Goal: find the biaxial strain in the (010) plane that gives Cu2AuPd6Sn3 (Pmmm) a mean nearest-neighbour distance of 2.71 Å, to within 0.01 Å. Each run is an HSE06 calculation in the unnamed code. The search is limited to -2.25, -1.5, -0.75 and 0 %. Runs at other settings are not possible.

First run: -0.75 %, giving 2.76 Å. The value so far is too high. Since stretching a crystal usually moves its atoms apart, the next setting is -2.25 %. It gives 2.72 Å. This lies within the tolerance of the target. The search took two runs.